Of 8 crystals that contain barium, one is sought whose elastic constant C33 is 73.64 GPa, within 5.00 GPa. Runs use PBE in Quantum ESPRESSO, one candidate after another.

From earlier calculations, the candidates have the following values of formation energy.

```
candidate           formation energy (eV/atom)
BaSrSO (P4/mmm)                        -2.1790
Ba2AlSbO6 (P4/mmm)                     -2.3324
BaSrTeO (P4/mmm)                       -1.7078
BaSrF4 (R-3m)                          -3.8939
BaSrSeO (P4/mmm)                       -2.0498
Ba2ZrPbO6 (P4/mmm)                     -2.4479
Ba2NbAlO6 (P4/mmm)                     -2.8704
Ba2TiPbO6 (P4mm)                       -2.3776
```

For crystals that contain barium, earlier results link a higher formation energy with a lower elastic constant C33 in most cases. That trend steers the choice of candidate.

For BaSrF4, the first candidate, the elastic constant C33 is 93.06 GPa.

That is too high, so next comes a crystal with a higher formation energy: Ba2NbAlO6, at -2.8704 eV/atom. It gives 207.55 GPa.

The result for Ba2NbAlO6 moved away from the target, against the rule of thumb. So formation energy is not all that counts. The search continues. Since the value is too high, BaSrSeO is chosen for its higher formation energy of -2.0498 eV/atom. Its result is 85.26 GPa.

Too high. The next candidate should have a higher formation energy, so BaSrTeO (-1.7078 eV/atom) is tried. It gives 71.42 GPa.

Having found the crystal that meets the target, the search stops after four runs.